At which biaxial strain in the (11-20) plane does the mean nearest-neighbour distance of La2I3Br3 (P-6) reach 3.155 Å, within 0.003 Å? We answer this with PBEsol calculations in VASP 6.6.1. Runs can be performed at -3, -2, -1 and 0 %, but not at any intermediate setting.

The first calculation, at 0 %, yields 3.163 Å. So far the value is too high. We know that stretching a crystal usually moves its atoms apart, so the search continues with −2 % and obtains 3.137 Å. A linear estimate from the last two results points to about −0.6 %, so we run at −1 % and obtain 3.150 Å. Between the neighbouring settings −1 % and 0 % the result passes through 3.155 Å, yet neither run falls within the tolerance. Of the two, −1 % is closer, giving 3.150 Å. Interpolating linearly, we expect the target at roughly −0.6 %.